Search over share of Ga replaced by Sn for a target maximum zone-centre vibration frequency of GaAg3 (R-3m)

This search looked for the share of Ga replaced by Sn that brought the maximum zone-centre vibration frequency of GaAg3 (R-3m) to 149 cm⁻¹, within 1 cm⁻¹, using PET-MAD-S 1.6 calculations in UPET. No runs were possible at settings other than 0, 33.3, 66.7 and 100 %.

The search began at 0 %, which gave 164 cm⁻¹. The value from the first run, made at the edge of the available settings, was too high. This left settings on one side only. 33.3 % came next and gave 159 cm⁻¹.

A straight line through the last two runs reached the target at about 100 %. The nearest available setting was 100 %, which gave 140 cm⁻¹. From the last two runs, a linear estimate placed the target near 68 %. The closest setting that could be used was 66.7 %, where the value was 150 cm⁻¹. Since this lay within the tolerance, the search was complete.

The following table records every run described above, in order of execution.

```
share replaced (%)  max. vibration at Γ (cm⁻¹)
0                                          164
33.3                                       159
100                                        140
66.7                                       150
```